A crystal with the wanted band gap among crystals of four elements

Using VASP 6.6.1 with B3PW91, candidates among 10 crystals of four elements are calculated one by one until one has a band gap of 4.1 eV, within 0.1 eV. Geometries come from an earlier relaxation with HSE06. Candidates with their known mean atomic mass:

\begin{tabular}{lr}
\hline
candidate & mean atomic mass (u) \\
\hline
Al3Si5N9O (Pbcm) & 20.19 \\
ZnCu2GeSe4 (I-4) & 72.62 \\
MgVSbO6 (Cm) & 32.56 \\
BaTiAl2O6 (R32) & 33.52 \\
MgCu2GeSe4 (I-4) & 67.49 \\
AlGaAg2O4 (R-3m) & 47.06 \\
Zr2TiGeO8 (Cmm2) & 35.91 \\
BaHfAl2O6 (R32) & 46.58 \\
Zr2TiSiO8 (Cmm2) & 32.20 \\
CdCu2SiTe4 (Aem2) & 97.25 \\
\hline
\end{tabular}

Guide for the choice: in earlier results for crystals of four elements, a higher mean atomic mass mostly comes with a smaller band gap. First candidate: MgCu2GeSe4, with a band gap of 1.7 eV. The result lies below the target. The next candidate therefore has a lower mean atomic mass: Zr2TiSiO8, at 32.20 u, which gives 4.1 eV. Match found. The search ends with this crystal.